Among 11 crystals that contain strontium, we seek a crystal whose formation energy equals −0.4291 eV/atom to within 0.1000 eV/atom. Candidates are calculated one after the other with r2SCAN, using GPAW. The volume per atom of each candidate is known from earlier calculations and is listed in the following table.

| candidate | volume per atom (Å³) |
|---|---|
| Sr2ZrNbO6 (P4/mmm) | 13.7 |
| Sr2PdS3 (Immm) | 24.1 |
| Na4SrCS (P-6m2) | 23.5 |
| SrMgSe2 (P4/mmm) | 26.4 |
| SrF2 (fluorite) | 16.2 |
| Sr2ZrSnO6 (Fm-3m) | 13.7 |
| Sr2CdSi2O7 (P-42_1m) | 14.9 |
| SrAl2Bi2 (P6_3/mmc) | 32.2 |
| Rb3Sr (Cu3Au type) | 81.6 |
| SrScGeH (P-6m2) | 21.0 |
| SrCaSn2O6 (Imm2) | 12.9 |

The selection relies on a trend found earlier for crystals that contain strontium: a larger volume per atom mostly accompanies a higher formation energy.

1. Starting with SrScGeH, one obtains −0.6800 eV/atom.
2. The result falls short of the target. The next candidate is therefore Sr2PdS3, whose volume per atom is larger at 24.1 Å³. Its result is −1.7119 eV/atom.
3. The rule of thumb fails for Sr2PdS3, whose result moved away from the target. Factors other than the volume per atom evidently contribute, and further candidates are examined. Being below the target, the result points to a crystal with a larger volume per atom. For SrAl2Bi2, with 32.2 Å³, the calculation gives −0.3822 eV/atom.

This crystal is therefore the one sought, and the search ends.